Calculations with r2SCAN+rVV10 in the unnamed plane-wave code show at which number of layers the energy above the bulk of PbSnS2 (Amm2) comes to 0.587 J/m², within 0.010 J/m². We can compute results at 1, 2, 3 and 5 layers, and at no other setting.

At 3 layers, the first run yields 0.645 J/m². The value is too high. A single run gives no direction, so we try 2 layers. The result is 0.590 J/m². This is within the tolerance, and the search ends.